To find the pressure at which Ba2ZrTiO6 (Pmm2) has a lattice parameter b of 8.1039 Å (within 0.0080 Å), I did a series of MACE-MPA-0 runs with MACE. Bear in mind that the only settings available for runs are 0, 3, 6 and 9 GPa.

I started at 6 GPa, which gave 8.1253 Å. So far the value had come out too high. As pressure usually shortens the lattice parameters, the sensible next step was 9 GPa, and that run gave 8.0867 Å. So the search ends without a match. The target, 8.1039 Å, falls between the results for the neighbouring settings 6 GPa and 9 GPa, and neither is within the tolerance. The closest result is 8.0867 Å, for 9 GPa. On a straight line between the two, the target would be met at about 7.7 GPa.